**Locating a wanted maximum atomic spin moment among crystals of two elements**

Calculations with LDA in GPAW are used to search 8 crystals of two elements for one whose maximum atomic spin moment comes to 3.56 μB, allowing a deviation of 0.10 μB, with one candidate calculated at a time. The crystal structures used in these calculations had previously been relaxed with PBEsol. Earlier calculations have already provided the density of states near the Fermi level for every candidate, and these values are collected below.

```
candidate           DOS within 0.2 eV of the Fermi level (states/eV per atom)
MnS (rock salt)                                                          0.72
Ni5Cu3 (R-3m)                                                            1.27
FeCo (Cmme)                                                              1.29
HfCo3 (Cu3Au type)                                                       1.53
FeCo (Cmmm)                                                              1.12
FePt3 (Cu3Au type)                                                       1.25
TiCo (CsCl type)                                                         1.37
Fe7Ru (Im-3m)                                                            1.15
```

The choice of candidates is guided by earlier results for crystals of two elements, in which the maximum atomic spin moment is mostly smaller where the density of states near the Fermi level is higher.

The first crystal calculated is FePt3, which gives 3.00 μB. Because the value is below the target, FeCo (Cmmm) is tried next, since its density of states near the Fermi level of 1.12 states/eV per atom is lower. It returns 2.41 μB. The outcome for FeCo (Cmmm) goes against the rule of thumb, since it lies further from the target, and so the density of states near the Fermi level cannot be all that matters. The search carries on. Because the value is below the target, MnS is tried next, since its density of states near the Fermi level of 0.72 states/eV per atom is lower. It returns 3.54 μB. It follows that this is the crystal being looked for, found after three runs.